Which of 10 sheets that contain tin has an electron affinity of 5.422 eV, within 0.070 eV? Candidates were calculated one at a time using optB86b-vdW in VASP. The geometries used were taken from prior relaxations with PBE+D3(BJ). The table below records the band gap of each candidate, as obtained in earlier calculations.

| candidate | form | band gap (eV) |
|---|---|---|
| SnPbO2 | 4 layers | 0.85 |
| SnS2 | 3 layers | 1.42 |
| PtSnSe2S2 | single layer | 1.19 |
| PtSnS4 | 3 layers | 1.05 |
| BaSnF4 | 2 layers | 3.42 |
| ZrSnS4 | single layer | 0.25 |
| GeSn3Se8 | 2 layers | 0.25 |
| SnO | 3 layers | 0.53 |
| GeSnSe4 | 2 layers | 0.00 |
| SnSeS | 3 layers | 0.75 |

Earlier results for sheets that contain tin showed that those with a larger band gap mostly had a smaller electron affinity. This trend was used to choose the next candidate.

1. The initial candidate, SnPbO2, yielded an electron affinity of 4.074 eV.
2. With the result too low, the search moved to a smaller band gap: GeSnSe4 (0.00 eV), which gave 5.748 eV.
3. Too high. The next candidate, ZrSnS4, had a larger band gap (0.25 eV) and gave 6.399 eV.
4. With ZrSnS4, the value moved away from the target even though the band gap suggested otherwise. The search continued with this in mind. Since the value exceeded the target, SnSeS was chosen for its larger band gap of 0.75 eV. The result was 5.465 eV.

The requirement was met, and no further crystals were examined.